The question is which of 10 crystals that contain bromine has a bulk modulus of 38.7 GPa, within 0.7 GPa. I calculated the bulk modulus for one candidate at a time, with PET-MAD-S 1.6 in UPET. Earlier calculations give the volume per atom of each candidate. Here they are:

| candidate | volume per atom (Å³) |
|---|---|
| CuAgBr2 (P-4m2) | 26.1 |
| Cs2Cd2Br3Cl3 (R-3m) | 31.4 |
| LaSc2S4Br (P4/mmm) | 29.7 |
| Rb12IBr10Cl (C2/m) | 35.7 |
| Na4LiBr5 (I4/mmm) | 25.3 |
| KSn2AsBr2 (P-6m2) | 31.0 |
| Zn3Br4F2 (I4/mmm) | 24.2 |
| NaAgBr2 (P4/mmm) | 25.1 |
| CsRbCaZnBr6 (F-43m) | 32.7 |
| Ge4Sb2IBr (Cm) | 27.9 |

For crystals that contain bromine, earlier results link the two properties in opposite directions. Those with a larger volume per atom mostly have a lower bulk modulus. I picked candidates on that basis.

The first candidate is Na4LiBr5. Its bulk modulus comes out as 23.0 GPa.

The value is too low. Next came Zn3Br4F2, with a smaller volume per atom of 24.2 Å³. That gives 38.9 GPa.

This is the one. The search among the crystals stops here.